This record follows a search for the number of layers that brings the ionisation energy of PtS2 (CdI2 type) to 5.406 eV, within 0.040 eV. All runs used PBE+D3(BJ) in VASP. Calculations are available only at the following settings: 1, 2, 3 and 5 layers.

The search begins with a run at 5 layers. The result is 5.227 eV. The first run was made at an extreme setting, and the result was below the target. Only one side of the range is left to try. With 3 layers the value is 5.398 eV. This meets the target within the tolerance. In total the search took two runs.